### Tuning the volume per atom of WO3 (ReO3 type) by biaxial strain in the (110) plane

The volume per atom of WO3 (ReO3 type) should reach 14.15 Å³ within 0.03 Å³. The biaxial strain in the (110) plane is varied to find the point. Method: PBE, program: CP2K. Calculations can be done for -1, 0, +1 and +2 % and for no other settings.

At 0 %, the first calculation gives 13.80 Å³. The result is too low. From physics, stretching a crystal usually gives it more volume. That points to +1 % as the next setting. +1 % gives 13.97 Å³. The last two points on a straight line give about +2.1 % for the target. The run goes to +2 %, the nearest option, and gives 14.15 Å³. This is within the tolerance. The search ends here.